At which biaxial strain in the (0001) plane does the electron mean free path at 300 K of Mg (hcp) reach 28.09 nm, within 0.20 nm? Calculations with r2SCAN in the unnamed plane-wave code answer this. Each candidate setting must come from this list: -3, -1.5, 0, +1.5 and +3 %.

At 0 %, the calculation returns 26.91 nm. Too low. To find the direction, we add a run at −3 % and obtain 29.21 nm. A linear estimate places the target around −1.5 %. We take the nearest setting, −1.5 %, and obtain 28.19 nm. This result lies close enough to the target of 28.09 nm, and the search ends after three runs.

The table below lists every run described above, in the order we carried them out.

```
strain (%)  electron mean free path at 300 K (nm)
0                                           26.91
−3                                          29.21
−1.5                                        28.19
```